Which of 14 crystals that contain oxygen has a minimum direct gap of 2.41 eV, within 0.20 eV? The minimum direct gap is calculated for one candidate at a time with revPBE+D3(BJ) in CP2K. All structures had first been relaxed with PBEsol. The properties were then calculated with another method. Below, the candidates are listed together with their mean atomic mass, which is known beforehand.

```
candidate     structure  mean atomic mass (u)
ZnO         zinc blende                  40.7
MgAl2O4          spinel                  20.3
SiGeO4           I4_1md                  27.5
SiGeS2O2             C2                  32.8
SiGeO4           Pmn2_1                  27.5
Si2As3PO14           P1                  26.8
Na2Cu2TeO6         C2/m                  36.1
ZnCdGeO4           Imma                  44.9
RbNaCO3            P3m1                  28.1
BPO4                 P1                  17.6
GaAgO2         P6_3/mmc                  52.4
ZnGa4CdO8         F-43m                  41.8
La2AlGaO6          I4/m                  47.1
Cu2Ag2TeO6         C2/m                  51.5
```

For crystals that contain oxygen, earlier results give a useful rule: when the mean atomic mass is higher, the minimum direct gap is mostly smaller. The choice below follows this rule.

1. Starting with BPO4, we obtain 5.62 eV.
2. Too high. Following the rule of thumb, we pick ZnGa4CdO8, with a higher mean atomic mass of 41.8 u. The result is 2.20 eV.
3. Linear estimate from the last two results: mean atomic mass about 40.3 u. The nearest remaining candidate, ZnO at 40.7 u, gives 0.79 eV.
4. The result for ZnO moved away from the target, against the rule of thumb. So the mean atomic mass does not decide everything. The search continues. To raise the result, we choose a lower mean atomic mass. The candidate SiGeO4 (I4_1md) (27.5 u) gives 2.94 eV.
5. Linear estimate: a mean atomic mass of about 30.8 u. Nearest candidate left: SiGeS2O2, with 32.8 u. Result: 2.35 eV.

The result lies within the tolerance around the target, which makes this crystal the answer to the search.